Worked example: the biaxial strain in the (100) plane at which CuAuSn2 (Pnnm) reaches a given volume per atom

We wish to know the biaxial strain in the (100) plane at which the volume per atom of CuAuSn2 (Pnnm) comes to 21.49 Å³, give or take 0.07 Å³. Calculations with PBE+D3(BJ), carried out in CP2K, will settle the question. Only the settings -1.5, 0, +1.5 and +3 % can be computed. Intermediate values are not available.

We begin at 0 % and obtain 21.04 Å³. As the current value is too low and stretching a crystal usually gives it more volume, the search moves to +1.5 %. This gives 21.49 Å³. That result is close enough to the target of 21.49 Å³, and the search ends after two runs.